# Finding the biaxial strain in the (0001) plane that gives AlInCO (P3m1) a chosen in-plane stress

Which biaxial strain in the (0001) plane gives AlInCO (P3m1) an in-plane stress of 4.66 GPa, within 0.60 GPa? We answer this with PBEsol calculations in GPAW. We restrict the search to -2.4, -1.2, +1.2 and +2.4 %, since these are the only settings at which a run is possible.

We start with -1.2 % and obtain -3.06 GPa.

The value so far is too low. Since more stretching needs more tensile stress, we move to +2.4 %, which gives 4.93 GPa. This result meets the target within the tolerance, and the search ends.